The question here is at which strain along [110] under uniaxial stress the minimum optical phonon frequency of SrNbO3 (cubic perovskite) comes within 0.5 cm⁻¹ of 73.6 cm⁻¹. I answered it with PET-OMAD-S calculations in UPET. The answer has to come from runs at -1.5, -1, -0.5 and 0 %, as I cannot run at any other setting.

At 0 %, the first run gives 77.8 cm⁻¹. My first run used a setting at one end of the range, and its value came out too high. That leaves only the settings on one side, so I ran −1 % next. It gives 70.2 cm⁻¹.

A straight line through the two latest runs points to about −0.55 %. The nearest available setting is −0.5 %, where I obtained 73.8 cm⁻¹. That result lies close enough to the target of 73.6 cm⁻¹, and the search stops after three runs.